### Searching among crystals of space group Fmmm for a wanted density

Using SevenNet-l3i5 in SevenNet, we calculate the density of one candidate at a time, looking among 12 crystals of space group Fmmm for one that gives 9.76 g/cm³ within 0.50 g/cm³. We already have the mean atomic mass for all the candidates, as listed here.

```
candidate     mean atomic mass (u)
Ca2CdGe                         66
Si6GeSnO16                      26
FePd2Pt                        116
NbReB                           97
TaMo4                          113
TaW6                           183
Zr2Hf2Ni7Ge6                    82
Zr2CN                           52
TiMnB                           38
W4Mo                           166
TaW2                           183
VMnB                            39
```

Earlier results for crystals of space group Fmmm show that those with a higher mean atomic mass mostly have a higher density. We can use this to guide our choice.

First up is Si6GeSnO16, for which we obtain 4.85 g/cm³. To bring the value up toward the target, we try Zr2Hf2Ni7Ge6, with a higher mean atomic mass of 82 u. The result is 9.50 g/cm³. This is within the tolerance of the target, so this crystal is the one we were looking for.